This entry records the search for a crystal, among 10 crystals that contain phosphorus, with a band gap of 0.82 eV, within 0.05 eV. The band gap is calculated with PBEsol in GPAW with local orbitals, one candidate at a time. The structural parameters on which these values rest were obtained in an earlier relaxation with r2SCAN.

The values of the mean atomic mass, known beforehand for all candidates, are given in the table below.

| candidate | mean atomic mass (u) |
|---|---|
| GePbP2 (I-42d) | 85.44 |
| Al3B3Sb2PN3 (P31m) | 35.82 |
| In4AsP3 (Cm) | 78.39 |
| BP (zinc blende) | 20.89 |
| CuP2 (P2_1/c) | 41.83 |
| AlBPN (P3m1) | 20.69 |
| In4Sb3P (Pmm2) | 106.94 |
| GeSnP2 (I-42d) | 63.32 |
| CoP (rock salt) | 44.95 |
| Be2SiGeP4 (I-4) | 30.33 |

For crystals that contain phosphorus, previous results show a tendency for the band gap to be smaller where the mean atomic mass is higher. This is used to guide the search.

GePbP2 is taken as the starting candidate, and its band gap is found to be 0.00 eV. Too low. The search turns to CuP2, whose mean atomic mass of 41.83 u is lower, and finds 0.79 eV. The target is reached for CuP2, at 0.79 eV, after two runs in total.